Al2Se2BrCl (Pmm2): setting the density by biaxial strain in the (001) plane

We want to know at what biaxial strain in the (001) plane the density of Al2Se2BrCl (Pmm2) comes to 4.023 g/cm³, give or take 0.010 g/cm³. To find out, we run PBE+D3(BJ) in VASP. Calculations are limited to this set: -2.4, -1.2, 0, +1.2 and +2.4 %.

At +1.2 %, our first calculation gives 3.951 g/cm³.

It helps to remember that stretching a crystal usually lowers its density. Our value is too low, so 0 % is the next setting on the right side, and it gives 4.016 g/cm³. This is within the tolerance of the target, so the search stops here.